**Tuning the volume per atom of CdCu2SnO4 (P-3m1) by biaxial strain in the (11-20) plane**

We searched for the biaxial strain in the (11-20) plane that brings the volume per atom of CdCu2SnO4 (P-3m1) to 14.17 Å³ within 0.01 Å³, calculating each setting with LDA in VASP 6.6.1. Calculations are available only at -0.8, 0, +0.8 and +1.6 %, so the answer is limited to these settings.

The first run, at 0 %, gives 14.01 Å³. Given that stretching a crystal usually gives it more volume, a value that is too low points toward +0.8 %, and the run there gave 14.09 Å³. The last two runs, joined by a straight line, suggest roughly +1.60 %, and the nearest setting we could use, +1.6 %, yields 14.17 Å³. With this the target of 14.17 Å³ is met within the tolerance, and the search is complete.